Task: among 11 crystals of three elements, find one with a Young's modulus of 47 GPa, within 8 GPa. I compute one candidate at a time, using SevenNet-l3i5 in SevenNet.

Known volumes per atom of the candidates, from earlier calculations:

```
candidate  structure  volume per atom (Å³)
TaNbP2          Imm2                  16.1
ZnHgS2          P3m1                  23.5
NbMoN           P3m1                  13.0
HfGeS4        I4_1/a                  19.7
TiMoN2         P-3m1                  10.1
Na2HCl          R-3m                  19.4
In5CuSe8       F-43m                  26.5
Zn4Te3Se        P3m1                  28.2
MnFeCo6        Fm-3m                  11.0
TeSeO6           R-3                  11.0
TiVN2         P4/mmm                   9.3
```

Among crystals of three elements, a larger volume per atom has mostly gone with a lower Young's modulus in earlier results. This guides my choice.

I begin with In5CuSe8 and get a Young's modulus of 38 GPa.

That is below the target. Next is ZnHgS2, with a smaller volume per atom of 23.5 Å³. Result: 51 GPa.

So this is the one, and I stop here.